Screening crystals that contain ruthenium for a target formation energy

The aim of this numerical experiment is to find, among 14 crystals that contain ruthenium, one whose formation energy is -0.506 eV/atom within 0.060 eV/atom. The formation energy is calculated with PBE in VASP 6.6.1, one candidate at a time.

For each candidate, the mean nearest-neighbour distance is already known from previous calculations, as the table shows.

```
candidate    structure  mean nearest-neighbour distance (Å)
Lu2Ru3Si5         Ibam                               2.5004
ScZrRu6C2       P4/mmm                               2.2057
CoRu2W           P-6m2                               2.6113
Sr2TiRuO6       P4/mmm                               2.1209
Pd2Ru2Si3Ge         Pm                               2.4373
PtRu5            P-6m2                               2.6416
SrTaRu2Si2        P4mm                               2.6002
TaAlRu2        Heusler                               2.6773
TaCu2Ru         P4/mmm                               2.6162
TiTaRu2        Heusler                               2.7096
Li4Ru3MoP4        Amm2                               2.4355
RuSi             P2_13                               2.3924
FeRuPb2O6        Fm-3m                               2.1366
Sr2RuS2O2         Imm2                               2.3164
```

For crystals that contain ruthenium, earlier results indicate that a larger mean nearest-neighbour distance mostly comes with a higher formation energy, so the next candidate is picked accordingly.

For CoRu2W, with which the search opens, the result is 0.155 eV/atom.

This is too high, so the next candidate should have a smaller mean nearest-neighbour distance. We choose Li4Ru3MoP4, whose mean nearest-neighbour distance is 2.4355 Å, and obtain -0.615 eV/atom.

The straight line through the last two results hits the target near 2.4604 Å in mean nearest-neighbour distance. Of the crystals left, Pd2Ru2Si3Ge is nearest, with 2.4373 Å. It comes out at -0.542 eV/atom.

This crystal thus meets the target within the tolerance, which concludes the search after three runs.